The thickness of a film with (11-20) faces is sought at which HfSiC2 (P3m1) has a minimum direct gap of 0.57 eV within 0.04 eV. Each run is a WC calculation in GPAW. Structures had been relaxed with r2SCAN before these calculations. The choice of setting is restricted to 5, 6.7, 8.4 and 10.1 Å.

A first run at 8.4 Å yields 1.36 eV. Too high. One run gives no direction, so a second is made at 10.1 Å: 1.39 eV. Turning to the other side, a run at 5 Å gives 0.56 eV. At 5 Å, 0.56 eV meets the target of 0.57 eV, after three runs.